The task was to find the thickness of a film with (010) faces at which the band gap of Sc2S3 (C2/m) reached 1.407 eV, within 0.020 eV. This was determined with r2SCAN+rVV10 calculations in VASP 6.6.1. Structural relaxation had been done separately, with PBEsol. Runs were restricted to 5.5, 10.9, 16.4 and 21.9 Å.

A first calculation at 5.5 Å returned 1.813 eV. The initial setting was at one end of the range, and the result was too high. All remaining candidates lay on one side of it. The next run used 16.4 Å and gave 1.416 eV. That value lay within the tolerance, and the search was closed.